**Matching a required minimum optical phonon frequency within crystals that contain lithium**

Among 11 crystals that contain lithium, we look for one whose minimum optical phonon frequency equals 139.54 cm⁻¹ within 6.00 cm⁻¹. VASP 6.6.1 calculates the minimum optical phonon frequency at the optB86b-vdW level for one candidate at a time.

We have the mean atomic mass for all candidates in advance, as listed here.

```
candidate     structure  mean atomic mass (u)
LiMgHgPd          F-43m                 84.56
LiAl              Fd-3m                 16.96
LiGa              Fd-3m                 38.33
Li2CdIr           F-43m                 79.63
LiIn              Fd-3m                 60.88
Li2ZnIr           F-43m                 67.87
LiCd2Pt         Heusler                106.71
Li2Sn      antifluorite                 44.20
LiMgAuPd          F-43m                 83.66
LiPb              Fd-3m                107.07
LiIn2Pt         Heusler                107.92
```

Within crystals that contain lithium, a higher mean atomic mass mostly means a lower minimum optical phonon frequency, as earlier results show. This trend steers the selection.

The first candidate is LiMgAuPd, with a minimum optical phonon frequency of 128.89 cm⁻¹. The value undershoots, so we select Li2CdIr, whose mean atomic mass of 79.63 u is lower. This gives 138.57 cm⁻¹. The result lies within the tolerance, so this is the crystal we look for, found after two runs.